CdPbS2O6 (Pm): the biaxial strain in the (001) plane that gives a density of 5.865 g/cm³ within 0.008 g/cm³ is sought. Each run uses PBEsol in VASP. The grid of settings is fixed at -0.75, 0, +0.75 and +1.5 %, so every run has to use one of these.

Starting at +1.5 %: 5.807 g/cm³. As stretching a crystal usually lowers its density, a value that is too low calls for a step toward 0 %. That run gives 5.918 g/cm³. Drawing a line through the last two results gives about +0.72 %. At +0.75 % the result is 5.862 g/cm³. Close enough to the target of 5.865 g/cm³. Search finished.